### How the biaxial strain in the (0001) plane sets the density of SiGe (R3m)

We look for the biaxial strain in the (0001) plane that brings the density of SiGe (R3m) to 3.941 g/cm³, with a tolerance of 0.004 g/cm³. The calculations use PET-MAD-S 1.6 as implemented in UPET 0.3.1. The calculations are limited to a fixed set of settings, namely -0.5, 0, +0.5 and +1 %.

A first calculation at 0 % yields 3.909 g/cm³.

So far the value is too low. Since stretching a crystal usually lowers its density, the next run moves to the side that this points to, with −0.5 %, and gives 3.939 g/cm³.

The result falls within the tolerance, which completes the search in two runs.